The task was to identify, among 9 crystals of space group Imm2 that contain nitrogen, a crystal with a band gap of 2.45 eV ± 0.05 eV. I calculated candidates one by one using WC in FLEUR MaX-R8.1. The crystal structures were relaxed beforehand with PBEsol. The candidates and their known mean atomic mass are as follows.

| candidate | mean atomic mass (u) |
|---|---|
| Ta5NbC3N3 | 89.64 |
| YSc2In2N5 | 47.85 |
| YScGaN3 | 40.93 |
| Ta5MoC3N3 | 89.90 |
| ZrHfTiN3 | 59.93 |
| AlGa2N3 | 34.74 |
| TaNbN2 | 75.47 |
| ZrHfNbN3 | 67.44 |
| AlIn2N3 | 49.77 |

For crystals of space group Imm2 that contain nitrogen, earlier results show that a higher mean atomic mass mostly goes with a smaller band gap, and I choose the next candidate on that basis.

1. I started with Ta5NbC3N3 and obtained 0.00 eV.
2. The result is below the target. Next came AlGa2N3, with a lower mean atomic mass of 34.74 u, which gave 2.42 eV.

With this result inside the tolerance, I have found the crystal, after two runs.